# Finding the right share of Sn replaced by Ge for the lattice parameter c of Si5Sn3 (Pm)

Our aim was to tune the share of Sn replaced by Ge until the lattice parameter c of Si5Sn3 (Pm) came within 0.020 Å of 8.281 Å. All runs were done in VASP 6.6.1 with r2SCAN. The runs were limited to 0, 33.3, 66.7 and 100 %, so no other settings were available to us.

The first run, at 100 %, gives 7.815 Å. The value from the first run, at the extreme setting, was too low. With only one direction left to go, we moved on to 66.7 %. This run gave 7.975 Å. A straight line through the last two runs reaches the target at about 3 %. The nearest setting we can use is 0 %, and it gives 8.286 Å. This meets the target of 8.281 Å within the tolerance, which ends the search.